Target: a density of 8.94 g/cm³ for HgPbTe2 (R-3m), within 0.02 g/cm³. Setting to vary: pressure. Each value is calculated with vdW-DF-cx in SIESTA. Runs are possible only at 0, 1, 2 and 3 GPa.

First run: 3 GPa. Result: 9.43 g/cm³.

So far the value is too high. Physics helps here: pressure raises the density. The next run therefore uses 1 GPa and gives 9.14 g/cm³.

Draw a straight line through the last two points. It hits the target near −0.4 GPa. The next run is at 0 GPa and gives 8.94 g/cm³.

At 0 GPa we get 8.94 g/cm³. This is within the tolerance, so the search ends here after three runs.